The question is which of 13 crystals of space group P4_2/mmc has a volume per atom of 12.3 Å³, within 0.2 Å³. The volume per atom is calculated with MACE-MPA-0 in MACE, one candidate at a time. The mean atomic mass is already known for each candidate. It is listed below.

| candidate | mean atomic mass (u) |
|---|---|
| ZnO | 40.7 |
| VMn2Al | 47.0 |
| BaNaZrBiO6 | 55.7 |
| BaSrHfPbO6 | 70.7 |
| CsRbHgPdI6 | 128.7 |
| MnPtGe | 107.5 |
| MoH | 48.5 |
| LiZn | 36.2 |
| HfCoNiSi2 | 70.5 |
| TlAuPd2 | 153.5 |
| KSrZrNbO6 | 40.7 |
| BaSrHfNbO6 | 59.2 |
| ReW3 | 184.4 |

The choice of candidate relies on earlier results for crystals of space group P4_2/mmc. In those results, the volume per atom is mostly larger where the mean atomic mass is higher.

The first candidate is BaNaZrBiO6. Its volume per atom comes out as 15.1 Å³. The result is above the target. The next candidate should have a lower mean atomic mass. That is ZnO, at 40.7 u, which gives 12.3 Å³. This crystal reaches 12.3 Å³ within the tolerance. The search stops here.